The aim is to find, among 11 crystals that contain aluminium, one whose shear modulus is 48.9 GPa within 2.0 GPa. Candidates are done one at a time, with PBE in CP2K. Earlier calculations give the formation energy for each candidate. They are listed below.

\begin{tabular}{lrr}
\hline
candidate & structure & formation energy (eV/atom) \\
\hline
Al6SbAs3P2 & P31m & -0.49 \\
Al4SbAs3 & P-43m & -0.40 \\
Al2CuRh & Heusler & -0.61 \\
Al4P3N & P-43m & -0.67 \\
Al6Sb3As2P & P31m & -0.31 \\
Al3Co & P4/mmm & -0.23 \\
TiAlCoPt & Pmmm & -0.68 \\
ZrZn2Al & P4/mmm & -0.40 \\
Al4Sb3As & P-43m & -0.25 \\
AlTlSb2 & P-4m2 & 0.00 \\
Y2ScAlN4 & P-42m & -1.36 \\
\hline
\end{tabular}

In crystals that contain aluminium, formation energy and shear modulus mostly move in opposite directions, according to earlier results. So a higher formation energy points to a lower shear modulus. This guides the choice. Al6SbAs3P2 goes first and gives 39.6 GPa. The result lies below the target. Next is TiAlCoPt, with a lower formation energy of -0.68 eV/atom. It gives 72.7 GPa. A straight line through the last two results reaches the target at a formation energy near -0.54 eV/atom. The closest candidate still left is Al2CuRh (-0.61 eV/atom), which gives 48.4 GPa. This crystal matches the target. The search ends after three runs.